In this example we search among 10 crystals of three elements. The goal is an elastic constant C12 of 74.28 GPa, within 3.00 GPa. We run GFN1-xTB calculations in tblite, one candidate after another.

Before we start, let us look at what is known. Earlier calculations provide the volume per atom of each candidate. The table lists them.

\begin{tabular}{lrr}
\hline
candidate & structure & volume per atom (Å³) \\
\hline
Al4As3P & P-4m2 & 21.56 \\
ZrTi4N5 & R-3m & 9.34 \\
Si7Ge2Sn7 & P3m1 & 26.88 \\
Al6GaP7 & R3m & 21.58 \\
Si9GeSn6 & R3m & 26.05 \\
Si4SnC3 & P3m1 & 13.86 \\
AlGa4As5 & R3m & 23.56 \\
Si5PbN8 & R-3m & 9.75 \\
TiSi3C4 & P-4m2 & 11.32 \\
Ag5Cl4F & I4/mmm & 21.95 \\
\hline
\end{tabular}

Earlier results for crystals of three elements show a trend. Those with a larger volume per atom mostly have a lower elastic constant C12. We use this to guide our choice.

1. First we calculate ZrTi4N5. The result is 165.31 GPa.
2. This result is too high. So we pick a crystal with a larger volume per atom. We choose AlGa4As5, whose volume per atom is 23.56 Å³. It gives 37.35 GPa.
3. A straight line through the last two results puts the target at a volume per atom of about 19.46 Å³. Of the remaining candidates, Al4As3P comes nearest (21.56 Å³), and it gives 33.25 GPa.
4. Here the rule of thumb fails. Al4As3P moved us away from the target. The volume per atom does not explain everything. We continue. A result below the target calls for a crystal with a smaller volume per atom. The next candidate, Si4SnC3 (13.86 Å³), gives 75.30 GPa.

Here we have found the crystal we were looking for. No more candidates need checking.